Target: a film height of 7.30 Å for Bi2Te2Se (single layer), with a tolerance of 0.01 Å. We vary the biaxial strain in its plane and calculate each case with PBE+rVV10L in VASP 6.6.1. The settings we can actually compute are -0.75, 0, +0.75 and +1.5 %, and no others.

The first calculation is at +0.75 %, and it gives 7.23 Å. Too low, and with a single point the direction is unclear. A second run at 0 % gives 7.29 Å. That is inside the tolerance. No further runs are needed.